Goal: among 11 films that contain tellurium, one with an electron affinity of 3.83 eV, within 0.05 eV. Candidates run one by one with PBE0@PBE in GPAW 26.7.0. Geometries come from an earlier relaxation with PBEsol. Band gap for each candidate, from earlier calculations:

```
candidate          crystal structure                    film  band gap (eV)
Zn4TeS3(11-20)                  P3m1                   9.8 Å            3.3
Cd2TeSe(11-20)                  P3m1                   6.7 Å            3.1
MgCdTe2(110)                   I-42d                  11.4 Å            3.3
Ge2SnTe2Se(11-20)               P3m1                   6.3 Å            1.3
In2TeS(100)                   Pmn2_1                   8.4 Å            2.1
Cd4HgTe5(100)                    I-4                  15.4 Å            2.1
BaHfTe3(100)                    Pnma                  12.0 Å            2.0
BaLiTeF(100)                  P4/nmm                   6.7 Å            3.0
ZnCd3HgTe5(010)                   Cm                   4.5 Å            3.3
TlBiTeSe(11-20)                  R3m                   8.7 Å            1.9
Zn2TeSe(110)                       –  8 Å, Te at the surface            3.3
```

The choice is guided by earlier results for films that contain tellurium: where the band gap is larger, the electron affinity is mostly smaller. First candidate: Zn4TeS3(11-20), electron affinity 2.87 eV. The result is too low, so Cd4HgTe5(100) follows, its band gap smaller at 2.1 eV. Result 3.84 eV. That meets the target. The search ends with this crystal after two runs.